The target is a maximum atomic spin moment of 3.78 μB for MnHg (CsCl type), with a tolerance of 0.01 μB. The setting to be varied is the biaxial strain in the (111) plane. All runs use PBE in GPAW 26.7.0. Runs are possible at -3, -1.5, 0, +1.5 and +3 %, and at no other setting.

The first setting is +1.5 %. It gives 3.74 μB. The value is too low, but one run gives no direction. A further run at -1.5 % is needed. It yields 3.66 μB. On a linear estimate, the target lies at about +3.0 %. The nearest setting we can use is +3 %. There the value is 3.78 μB. That value falls within the tolerance, and the search stops here.